This search seeks the biaxial strain in the (0001) plane for which WSeS (P6_3mc) has a strain normal to the plane of -0.72 %, with a tolerance of 0.07 %. Each run is a PBE+D3(BJ) calculation performed in the unnamed code. Calculations are available only at the following settings: -2, -1, +1 and +2 %.

A first calculation is made at -1 % and returns 0.36 %. So far the value is too high. It is known that a crystal that is stretched in a plane usually gets thinner across it. The search therefore moves to +1 %, and the result is -0.34 %. According to a linear estimate based on the last two runs, the target should be met at about +2.1 %. At +2 %, the nearest setting that can be used, the result is -0.68 %. The result lies within the tolerance, so the search is concluded.